### Selecting a crystal from crystals of space group Cm by its volume per atom

Which of 16 crystals of space group Cm has a volume per atom of 25.8 Å³, within 0.6 Å³? We calculate the volume per atom one candidate at a time with PBEsol in VASP.

The candidates and their known mean atomic mass are listed below.

| candidate | mean atomic mass (u) |
|---|---|
| Nb4VC2N3 | 49 |
| NiPd2Pt2 | 132 |
| Ga12BiSb4AsP6 | 75 |
| MgCdHgO3 | 64 |
| LaLuY2O6 | 59 |
| Al3Sb2As | 67 |
| CdHg2Te3 | 149 |
| HfSn3O8 | 55 |
| Zn2CdSn3O6 | 58 |
| Y3ScGa2N6 | 45 |
| Sc3ZrHf4Si4Ge4 | 84 |
| GaBiO3 | 65 |
| Ge2SnSe3 | 83 |
| HfCdO3 | 68 |
| HgPb4SeS4 | 124 |
| AlGa2InPN3 | 44 |

The choice of candidates was guided by earlier results for crystals of space group Cm, in which a higher mean atomic mass mostly came with a larger volume per atom.

1. The search starts with AlGa2InPN3, for which the volume per atom is 14.1 Å³.
2. Since the result lies below the target, we turn to a crystal with a higher mean atomic mass, namely Sc3ZrHf4Si4Ge4 (84 u), which yields 17.6 Å³.
3. To raise the result, we choose a crystal with a higher mean atomic mass, HgPb4SeS4 at 124 u, which gives 26.1 Å³.

The search thus ends with this crystal as the one that was sought.